**Formation energy of crystals of space group Cm: locating a target value**

Search among 12 crystals of space group Cm for a formation energy of −1.665 eV/atom, within 0.040 eV/atom. Each candidate is calculated separately with revTPSS, using VASP. The candidates, with their known mean atomic mass:

```
candidate,mean atomic mass (u)
SiGe4Sn5,91.2
Pb2TeSe,155.2
Al2Ga2InSb5,91.7
Ge4SnTe4Se,99.9
Pb6TeSe3S2,139.3
Mg2TeS,52.1
Y2AlGa3N6,41.5
Pb2SeS,131.4
Y2AlIn3N6,52.8
Pb6Te2Se3S,147.3
Y2Sc3AlN6,35.3
Al2Ga2InAs5,68.3
```

Among crystals of space group Cm, a higher mean atomic mass has mostly gone with a higher formation energy in earlier results. The search uses this as a guide.

1. For Al2Ga2InSb5, the first candidate, the calculated formation energy is −0.075 eV/atom.
2. Too high, so a lower mean atomic mass is chosen: Y2Sc3AlN6, at 35.3 u. Result: −1.671 eV/atom.

This crystal meets the target −1.665 eV/atom within the tolerance, so it is the one sought. The search ends after two runs.